At which biaxial strain in the (001) plane does the volume per atom of SnSb (Pmna) come to 28.6 Å³ within 0.1 Å³? This was determined from a series of SevenNet-l3i5 calculations performed with SevenNet. Runs are available at -3, -2, -1 and 0 % and at no other settings.

The first run, at 0 %, gives 29.0 Å³. Given that stretching a crystal usually gives it more volume, and that the value found so far is too high, the search continues at -1 %. The result there is 28.6 Å³. This meets the target within the tolerance, and the search is therefore complete.